Among 11 crystals of space group P4mm, I searched for a formation energy of −1.0629 eV/atom within 0.1000 eV/atom, running r2SCAN+rVV10 in VASP 6.6.1 for one candidate at a time. Each candidate already has a calculated volume per atom from earlier work. These are the values:

| candidate | volume per atom (Å³) |
|---|---|
| GeSnS2 | 23.3 |
| In2SbP | 25.7 |
| V2TeI2O | 23.0 |
| LaFeO3 | 11.9 |
| GePbSe2 | 26.2 |
| SrSnBr2O2 | 20.5 |
| CrTeO6 | 12.7 |
| GaInO2 | 15.6 |
| MgSn5S6 | 25.0 |
| GeSnPb2F8 | 15.0 |
| CdGeSe2 | 23.9 |

Among crystals of space group P4mm, a larger volume per atom has mostly gone with a higher formation energy in earlier results, so the search uses that.

First candidate: SrSnBr2O2, with a formation energy of −1.9168 eV/atom. Since the value is too low, a larger volume per atom is needed. MgSn5S6, with 25.0 Å³, gives −0.5649 eV/atom. Fitting a line through the last two results gives a volume per atom of roughly 23.3 Å³. Of the remaining crystals, GeSnS2 comes closest with 23.3 Å³, and gives −0.2517 eV/atom. For GeSnS2 the value moved away from the target. The tendency with volume per atom does not hold here. Since the value is too high, a smaller volume per atom is needed. V2TeI2O, with 23.0 Å³, gives −1.0372 eV/atom. This crystal meets the target within the tolerance. Total: four runs.